## Selection of a crystal from crystals that contain carbon by its density

The search is for a crystal among 13 crystals that contain carbon whose density is 8.526 g/cm³ within 0.300 g/cm³. Calculations with PET-MAD-S 1.6 in UPET are done for one candidate at a time.

Values of mean atomic mass are known in advance for all candidates and are shown below.

```
candidate    structure  mean atomic mass (u)
Hf2TiTaNbC5       Imm2                    74
Ti3Ta2NbC6        P3m1                    56
Hf2Ti3SiCN3       Imm2                    58
WMoC2             R-3m                    76
ZrHfC2          P4/mmm                    73
Ta5VC6           P-3m1                    86
NaC               Immm                    18
TaSi8SnC10         R3m                    32
SiC          rock salt                    20
AlMoC             P31m                    45
Hf2NbCN2          Immm                    82
Zr4HfCN4           R3m                    61
Ga2InHg3C3       P-62m                    99
```

Earlier results for crystals that contain carbon indicate that those with a higher mean atomic mass mostly have a higher density, and the choice was guided by this.

Hf2TiTaNbC5 was calculated first and gives 10.713 g/cm³.

Too high a value is obtained, so the search moves to a lower mean atomic mass. Hf2Ti3SiCN3, at 58 u, gives 7.532 g/cm³.

A straight line through the last two results puts the target at a mean atomic mass of about 63 u. Of the remaining candidates, Zr4HfCN4 comes nearest (61 u), and it gives 8.277 g/cm³.

This crystal is thus the one that was sought, found after three runs.